Which of 8 crystals of space group P6_3mc has a density of 3.91 g/cm³, to within 0.40 g/cm³? I answer it with PET-OMAD-S in UPET, one candidate after another.

The mean atomic mass is known for all candidates, as listed below.

```json
[
  {"candidate": "TaC", "mean atomic mass (u)": 96},
  {"candidate": "PH4F", "mean atomic mass (u)": 9},
  {"candidate": "Na6ZnS4", "mean atomic mass (u)": 30},
  {"candidate": "MgCdSe2", "mean atomic mass (u)": 74},
  {"candidate": "NaSnSb", "mean atomic mass (u)": 88},
  {"candidate": "NaSnP", "mean atomic mass (u)": 58},
  {"candidate": "WC", "mean atomic mass (u)": 98},
  {"candidate": "LuCuSn", "mean atomic mass (u)": 119}
]
```

Earlier results for crystals of space group P6_3mc show that those with a higher mean atomic mass mostly have a higher density, and I use that to guide the choice.

1. I start with LuCuSn, which gives 9.86 g/cm³.
2. Too high, so I move to a lower mean atomic mass. MgCdSe2 has 74 u and comes out at 4.50 g/cm³.
3. A linear estimate places the target at a mean atomic mass near 69 u. Among the remaining crystals, NaSnP with 58 u is closest. It gives 3.82 g/cm³.

It falls within the tolerance, so this crystal is the one, found after three runs.